Take AgPt (WC type). We change its share of Pt replaced by Ni until the lattice parameter a is 2.744 Å, within 0.001 Å. The calculations are PET-OMAD-S, done in UPET 0.3.1. There are runs at 0, 5.56, 8.33 and 12.5 %. Those are the only settings we can use.

We start at 0 %. The result is 2.759 Å. With the extreme setting yielding an excessive value in the first run, the remaining candidates all lie on a single side. The subsequent calculation at 5.56 % returns 2.752 Å. Draw a straight line through the last two runs. It hits the target at about 11.9 %. The nearest setting we can use is 12.5 %, and it gives 2.743 Å. That is close enough to the target. The search took three runs.